### Finding the pressure that sets the lattice parameter b of Ta2NbVO10 (Pm)

Goal: find the pressure that gives Ta2NbVO10 (Pm) a lattice parameter b of 3.789 Å, to within 0.002 Å. Each run is a PBE calculation in VASP. Calculations exist for 0, 1.5, 3 and 4.5 GPa and for no other settings.

The first run, at 0 GPa, gives 3.805 Å. The value so far is too high. Since pressure usually shortens the lattice parameters, the next setting is 3 GPa. It gives 3.785 Å.

At 0 GPa and 3 GPa the value is on opposite sides of the target. A run at 1.5 GPa gives 3.795 Å. No setting meets the target. 1.5 GPa and 3 GPa are neighbours, and the target of 3.789 Å lies between their results. Neither is within the tolerance. The closest is 3 GPa, with 3.785 Å. A straight line between the two reaches 3.789 Å at about 2.4 GPa.